# Mn4N (Pm-3m): setting the density by changing the biaxial strain in the (110) plane

For Mn4N (Pm-3m), the biaxial strain in the (110) plane is changed until the density is 8.20 g/cm³, within 0.02 g/cm³. All runs are done with LDA in the unnamed plane-wave code. Only the values -1.5, 0, +1.5 and +3 % can be sampled in the calculations.

We start at 0 %. The result is 8.04 g/cm³.

The value is too low at this point. We moved to -1.5 %, since stretching a crystal usually lowers its density. The new value is 8.20 g/cm³.

The value is within the tolerance. No further runs are needed. The search took two runs.